### Finding the biaxial strain in the (110) plane that gives HfSiO4 (I4_1/amd) a chosen maximum zone-centre phonon frequency without LO shift

Our task is to find the biaxial strain in the (110) plane for which the maximum zone-centre phonon frequency without LO shift of HfSiO4 (I4_1/amd) comes to 943.93 cm⁻¹, allowing a deviation of 3.00 cm⁻¹. The calculations are done with SevenNet-l3i5 in SevenNet 0.13.0. Only a fixed set of settings is available for the runs, namely -2, -1, 0, +1 and +2 %.

Our first calculation is at 0 %. The result is 965.70 cm⁻¹. This is too high, and a single run does not tell us which way to go. So we make a second run, at +1 %, which gives 951.54 cm⁻¹. The last two runs define a straight line, and it meets the target at about +1.5 %. Since +2 % is the nearest setting we can use, we run there and find 937.93 cm⁻¹. The search ends without a setting that meets the target. The target of 943.93 cm⁻¹ lies between the results for +1 % and +2 %, which are neighbouring settings, but neither result is within the tolerance. The closer of the two is +2 %, with 937.93 cm⁻¹. A straight line between the two results reaches the target at about +1.6 %.